Among 14 crystals of space group R-3, one with a band gap of 2.419 eV, within 0.100 eV, is sought. Each candidate gets a separate vdW-DF-cx calculation in SIESTA. The table lists the volume per atom for each candidate, taken from earlier calculations.

```
candidate  volume per atom (Å³)
TlMo6S8                  18.717
CrCl3                    21.619
AsTe3H                   23.899
BaTiO3                   14.267
ZrTiTa12                 17.933
LiNbCl6                  22.721
SiSn3O8                  10.463
TlMo6Te8                 25.670
SrTiO3                   13.204
TiTa6                    17.588
PTe3H                    22.630
SbTe3H                   26.115
MgTiO3                   10.407
La2ScAlO6                12.000
```

Earlier results for crystals of space group R-3 show that a larger volume per atom mostly goes with a smaller band gap. This guides the choice.

1. The search starts with MgTiO3, which gives 3.622 eV.
2. Above the target. Next is BaTiO3, whose volume per atom is larger at 14.267 Å³, giving 3.522 eV.
3. The value exceeds the target, which points to a larger volume per atom. ZrTiTa12, with 17.933 Å³, gives 0.000 eV.
4. Below the target. Next is TiTa6, whose volume per atom is smaller at 17.588 Å³, giving 0.000 eV.

The search closes here. From the results and the rule used to pick candidates, the wanted volume per atom lies between 14.267 Å³ and 17.588 Å³, and none of the untried crystals has a value in that range. Closest so far: BaTiO3, with 3.522 eV.